We want the strain along [001] under uniaxial stress at which ScNiSb (half-Heusler) has a density of 6.856 g/cm³, within 0.009 g/cm³. The calculations for this are done with WC in Quantum ESPRESSO. Only the settings -2.4, -1.2, 0, +1.2 and +2.4 % can be used for the runs, so we have to pick from this list.

Our first run is at 0 %. It gives 6.801 g/cm³. Our result is too low, so we need to move the setting. We know that stretching a crystal usually lowers its density. That points us to −2.4 %, which gives 6.887 g/cm³. If we draw a straight line through the last two results, it hits the target at about −1.5 %. We run the nearest available setting, −1.2 %, and get 6.850 g/cm³. This result is within the tolerance, and we are done after three runs.